Search over 12 crystals that contain sulfur. Target band gap: 0.5 eV within 0.1 eV. Each candidate is a separate WC calculation in Quantum ESPRESSO. Before these calculations, the geometries were relaxed with PBEsol. The table lists the mean atomic mass of all candidates, known beforehand.

```json
[
  {"candidate": "Na2S", "structure": "antifluorite", "mean atomic mass (u)": 26.0},
  {"candidate": "NaInS2", "structure": "R-3m", "mean atomic mass (u)": 50.5},
  {"candidate": "Cd4TeS3", "structure": "P-4m2", "mean atomic mass (u)": 84.2},
  {"candidate": "CdCu3S4", "structure": "P3m1", "mean atomic mass (u)": 53.9},
  {"candidate": "CdHg3S4", "structure": "P3m1", "mean atomic mass (u)": 105.3},
  {"candidate": "Cd3Hg3TeSe2S3", "structure": "P31m", "mean atomic mass (u)": 110.1},
  {"candidate": "Cd3Hg2SeS4", "structure": "R3m", "mean atomic mass (u)": 94.6},
  {"candidate": "ZnHg2Te2S", "structure": "P3m1", "mean atomic mass (u)": 125.6},
  {"candidate": "Mg3ZnSeS3", "structure": "Amm2", "mean atomic mass (u)": 39.2},
  {"candidate": "Cd2HgSeS2", "structure": "I-4m2", "mean atomic mass (u)": 94.8},
  {"candidate": "Mg2ZnCdS2O2", "structure": "Pm", "mean atomic mass (u)": 40.3},
  {"candidate": "Zn4TeSe2S", "structure": "P3m1", "mean atomic mass (u)": 72.4}
]
```

Earlier results for crystals that contain sulfur show a trend. Those with a higher mean atomic mass mostly have a smaller band gap. This guides the choice of the next candidate. Candidate 1 is CdHg3S4. The calculated band gap is 0.0 eV. The value is too low, so the search moves to a lower mean atomic mass. Cd4TeS3 has 84.2 u, and its result is 0.5 eV. This is the crystal the search was for. The search ends.